Here the task is to find which strain along [0001] under uniaxial stress gives MoP (WC type) a mean nearest-neighbour distance of 2.483 Å, within 0.001 Å, and optB88-vdW calculations in SIESTA do the work. What we have to work with is a fixed set of settings, namely -0.8, 0, +0.8 and +1.6 %.

First we try 0 %. That gives 2.478 Å. What we have so far is too low. Physics helps here: stretching a crystal usually moves its atoms apart. Following that, the next setting is +1.6 %, and it gives 2.488 Å.

Drawing a straight line through the last two points puts the target near +0.80 %, so we go to +0.8 %, the closest available setting, and get 2.483 Å. That result is within the tolerance, and the search ends.